Candidates: 11 crystals that contain gallium. Wanted: a minimum direct gap of 0.590 eV, allowing 0.060 eV. Each is calculated in turn with PBEsol in GPAW. Geometries: taken from a prior relaxation with PBE. Before starting, the mean atomic mass of each crystal is available, as follows.

| candidate | structure | mean atomic mass (u) |
|---|---|---|
| Al2Ga2PN3 | Fmm2 | 33.3 |
| Sc2Al3GaN6 | C2/m | 27.1 |
| Al2Ga3InP6 | Cm | 47.0 |
| Ga6AsP5 | Pmm2 | 54.0 |
| GaAlN2 | Pmc2_1 | 31.2 |
| AlGaCu2O4 | C2/m | 36.0 |
| GaTlTeS | Pm | 108.4 |
| GaAlSb2 | Pmc2_1 | 85.1 |
| Al4GaP5 | I-4 | 33.3 |
| YAl2Ga2N5 | Cm | 35.2 |
| AlGaIn2P4 | P3m1 | 56.3 |

In earlier results for crystals that contain gallium, a smaller minimum direct gap was mostly found together with a higher mean atomic mass. This steers the choice.

The first crystal calculated is Al2Ga2PN3, giving 1.142 eV.

Too high, so next a crystal with a higher mean atomic mass: Ga6AsP5 (mean atomic mass 54.0 u), which gives 1.243 eV.

The result for Ga6AsP5 moved away from the target, against the rule of thumb, so mean atomic mass is not all that counts. Carrying on. Going to a higher mean atomic mass because the value is too high: GaAlSb2, mean atomic mass 85.1 u, result 0.344 eV.

The value is too low, so the next pick has a lower mean atomic mass. AlGaIn2P4, with 56.3 u, gives 0.619 eV.

This is the crystal sought (target 0.590 eV). Search stopped after four runs.